A search was made for the pressure at which the density of MgZnSe2 (R3m) equals 4.45 g/cm³ to within 0.02 g/cm³, using PBEsol as implemented in SIESTA. Calculations are available only at 0, 1.5, 3, 4.5 and 6 GPa, so the search is confined to these settings.

A first run at 6 GPa produces 4.53 g/cm³.

It is known that pressure raises the density. As the result so far was too high, the search continued with 4.5 GPa, yielding 4.45 g/cm³. That result falls within the tolerance, which brought the search to an end.